Biaxial strain in the (110) plane as a means of setting the volume per atom of Al2CoNi (P4/mmm)

The aim is to find the biaxial strain in the (110) plane at which Al2CoNi (P4/mmm) has a volume per atom of 11.808 Å³, to within 0.006 Å³. Calculations were carried out with PBE in Quantum ESPRESSO. Runs can be carried out at -3.6, -2.4, -1.2 and 0 % and at no other settings.

At 0 %, the initial calculation yields 11.907 Å³. The result up to this point is too high. Given that stretching a crystal usually gives it more volume, the setting -1.2 % is taken next, and it gives 11.830 Å³. Moving in the same direction, the search continues at -2.4 %, as the previous step fell short. The result is 11.809 Å³. This value meets the target within the tolerance, and the search is therefore complete.